We sought the pressure at which the band gap of LaFeSb2O6 (R3) reached 1.044 eV to within 0.010 eV, using PBE calculations in CP2K 2026.2. Structural relaxation had been done separately, with PBEsol. The search was limited to the settings for which runs were possible, namely 0, 2.5, 5 and 7.5 GPa.

The search began at 0 GPa, with a result of 1.190 eV.

With the first run at one end of the range and its value too high, the remaining settings all lay on one side. We ran 5 GPa next and obtained 0.956 eV.

A straight line through the last two runs reached the target at about 3.1 GPa. The nearest available setting was 2.5 GPa, which gave 1.038 eV.

It was within the tolerance, so the search stopped there.